## Which share of Al replaced by Ge gives Al4CoCu2Ir (P4mm) the maximum atomic spin moment we want

Take Al4CoCu2Ir (P4mm). Which share of Al replaced by Ge gives it a maximum atomic spin moment of 0.40 μB, to within 0.03 μB? We'll find out by running PBEsol in VASP. We can't pick any setting we like. We can run at 0, 6.25, 12.5 and 25 %, and only there.

Let's begin at 0 %. We get 0.47 μB. The first run used the extreme setting. Its value came out too high. That leaves one direction. We try 6.25 % and get 0.46 μB. The value moved toward the target but stopped short. So we try 12.5 %, further along. It gives 0.30 μB. Between 6.25 % and 12.5 % there is nothing else to try. The target 0.40 μB lies between them, yet both results miss the tolerance. We report 6.25 %, with 0.46 μB, as the closest. A straight line between the two suggests 8.6 %.